Calculations with PBEsol+D3(BJ) in SIESTA 5.4.2 are performed on one candidate at a time to find which of 9 films that contain sulfur has an electron affinity of 3.757 eV, within 0.050 eV. The geometries used here had been obtained beforehand by relaxation with PBE. Earlier calculations provide the band gap for each candidate, as summarized below.

```
candidate,crystal structure,film,band gap (eV)
ZnS(11-20),R3m,3.8 Å,3.505
Mg2SeS(11-20),R3m,10.3 Å,2.820
LaSO(110),Cmce,5.4 Å,2.151
In2SeS2(100),C2,19.8 Å,0.410
BaAg2SnS4(001),I222,4.2 Å,1.947
Zn3HgS4(010),Cm,9.8 Å,1.988
Zn5TeSeS3(100),Imm2,8.0 Å,1.648
Zn3Se2S(11-20),P3m1,8.0 Å,2.240
MgZn3Se2S2(11-20),P3m1,6.0 Å,2.647
```

The choice of candidates was guided by earlier results for films that contain sulfur, according to which those with a larger band gap mostly show a smaller electron affinity.

For LaSO(110), the first crystal calculated, the electron affinity comes out as 1.721 eV. The value is too low, and In2SeS2(100), having a smaller band gap of 0.410 eV, is therefore examined. It gives 5.541 eV. The value is too high, and BaAg2SnS4(001), having a larger band gap of 1.947 eV, is therefore examined. It gives 3.744 eV. This crystal meets the target within the tolerance and is thus the one being looked for.